### Finding the biaxial strain in the (001) plane that gives GdGa3O6 (Cm) the wanted band gap

The aim here is to find the biaxial strain in the (001) plane at which GdGa3O6 (Cm) has a band gap of 1.90 eV, within 0.03 eV. The calculations use PBE in VASP. Runs exist for 0, +1.2, +2.4 and +3.6 % and for no other settings.

The search begins at +2.4 %, with a result of 1.59 eV. The target is higher than that, but one point isn't enough to know which way to go. A run at +1.2 % gives 1.76 eV.

From the last two runs, a linear estimate gives roughly +0.2 %. The next run is at 0 %, the nearest available, and gives 1.91 eV. It is within the tolerance, so the search is done after three runs.

Below is every run from this entry, sorted by when it was made.

| strain (%) | band gap (eV) |
|---|---|
| 2.4 | 1.59 |
| 1.2 | 1.76 |
| 0 | 1.91 |